## Locating the biaxial strain in its plane that gives WSeS (single layer) a chosen electron affinity

Target: an electron affinity of 3.64 eV for WSeS (single layer), within 0.01 eV. The setting varied is biaxial strain in its plane, and each run uses PBE in GPAW 26.7.0. Calculations are restricted to -1, -0.5, 0, +0.5 and +1 %, with no values in between.

A first run at 0 % yields 3.74 eV. As the value is too high and the direction is not yet known, the next run is at +1 %. It yields 3.89 eV.

A straight line through the last two runs reaches the target at about -0.67 %. The nearest available setting is -0.5 %, which gives 3.68 eV. By a linear estimate the target lies at about -0.79 %. The nearest setting is -1 %, and it returns 3.62 eV. The target of 3.64 eV sits between the results for -1 % and -0.5 %, two neighbouring settings, and neither is close enough. -1 % gives the nearer value, 3.62 eV. A linear fit between the two suggests about -0.83 %.